Goal: a minimum direct gap of 0.42 eV, within 0.09 eV, among 10 crystals of space group R3m. Candidates are run singly with WC in FLEUR. All structures had been relaxed with PBEsol before these calculations.

The table gives the known mean atomic mass of every candidate.

| candidate | mean atomic mass (u) |
|---|---|
| NbAu3Te3Se | 143.2 |
| YSc3GaN5 | 36.4 |
| InBN2 | 38.4 |
| ScGaN2 | 35.7 |
| ScInN2 | 46.9 |
| TaRuCN | 77.0 |
| InAlN2 | 42.5 |
| Al2O3 | 20.4 |
| ZnAlInO4 | 38.7 |
| ScAlN2 | 25.0 |

Earlier results for crystals of space group R3m mostly pair a higher mean atomic mass with a smaller minimum direct gap. The next candidate is chosen on that basis. First run: InAlN2, giving 0.82 eV. ScInN2 follows, chosen for its higher mean atomic mass of 46.9 u. Result: 1.32 eV. The result for ScInN2 moved away from the target, against the rule of thumb. Mean atomic mass is not the only factor. To bring the value down, TaRuCN (mean atomic mass 77.0 u, so higher) is tried: 0.46 eV. That meets the target within the tolerance. This crystal is the one sought, and the search ends here.